**Determination of the biaxial strain in the (001) plane that yields a prescribed density in Ni2SiGe (Pmn2_1)**

The biaxial strain in the (001) plane at which the density of Ni2SiGe (Pmn2_1) reaches 7.19 g/cm³, within 0.01 g/cm³, is sought here by calculations with PET-MAD-S 1.6 in UPET 0.3.1. The settings considered here are restricted to -1.5, 0, +1.5 and +3 %.

An initial run is made at +1.5 % and results in 7.10 g/cm³.

It is known that stretching a crystal usually lowers its density. With the current value too low, the calculation was therefore repeated at -1.5 %, which yielded 7.28 g/cm³.

A straight line through the last two runs reaches the target at about 0.0 %. The nearest available setting, 0 %, gives 7.19 g/cm³.

The result is therefore sufficiently close to the target of 7.19 g/cm³, and no further runs were needed.